Which of 9 crystals of two elements has an effective electron mass of 0.63 mₑ, within 0.01 mₑ? The effective electron mass is calculated for one candidate at a time, with PBEsol in VASP 6.6.1. Earlier calculations give the band gap of each candidate. The table lists them.

```
candidate,band gap (eV)
AgCl (wurtzite),1.044
ZrO2 (P4_2/nmc),3.978
RbCl (CsCl type),4.934
As2O5 (Fdd2),2.151
Cs2S (Pnma),2.226
CaI2 (Pnnm),3.334
CsH (CsCl type),2.497
SiS2 (P4_12_12),2.125
CdSe (P6_3mc),0.483
```

We can use a trend here. Earlier results for crystals of two elements show that the effective electron mass is mostly larger where the band gap is larger. This points to the next candidate.

The search begins with CdSe. It gives 0.05 mₑ. This falls short. A larger band gap should help, so ZrO2 is tried. Its band gap is 3.978 eV, its result 0.76 mₑ. A straight line through the last two results puts the target at a band gap of about 3.338 eV. Of those left, CaI2 comes nearest, at 3.334 eV. It gives 0.63 mₑ. This is within the tolerance. It is the crystal we were looking for.